The task is to find, among 10 films with (001) faces that contain aluminium, one whose surface energy equals 0.91 J/m² to within 0.05 J/m². Candidates are calculated one after another with PET-OMat-S, using UPET.

Each candidate's mean nearest-neighbour distance is known from earlier work of this kind and is shown in the following table.

| candidate | crystal structure | film | mean nearest-neighbour distance (Å) |
|---|---|---|---|
| Al2O3(001) | C2/m | 22.0 Å | 1.7888 |
| Al(001) | fcc | 16.1 Å | 2.8521 |
| Al3Ag(001) | C2/m | 4.8 Å | 2.6650 |
| AlCoRu(001) | Cmcm | 10.6 Å | 2.4554 |
| LiAlO2(001) | P4_12_12 | 6.3 Å | 1.7462 |
| AlMoB(001) | Cmcm | 10.8 Å | 2.1460 |
| AlCo(001) | P2_13 | 9.1 Å | 2.3833 |
| Al2Cu(001) | P2/m | 19.7 Å | 2.6266 |
| TiAl2(001) | I4_1/amd | 6.0 Å | 2.7364 |
| Al2CoRu(001) | P2_1 | 9.3 Å | 2.4454 |

In films with (001) faces that contain aluminium, as earlier calculations show, a larger mean nearest-neighbour distance mostly coincides with a lower surface energy. The search takes this tendency as its guide.

The search starts with Al2O3(001), which gives 1.46 J/m². Too high, then. Moving to a larger mean nearest-neighbour distance leads to AlMoB(001) (2.1460 Å), for which the calculation returns 2.67 J/m². The outcome for AlMoB(001) runs against the rule of thumb and takes the value away from the target. Other factors besides the mean nearest-neighbour distance must play a part, and the search continues. With the value above the target, Al(001) is chosen for its larger mean nearest-neighbour distance of 2.8521 Å. Its result is 0.90 J/m². The result identifies this crystal as the one sought, which concludes the search.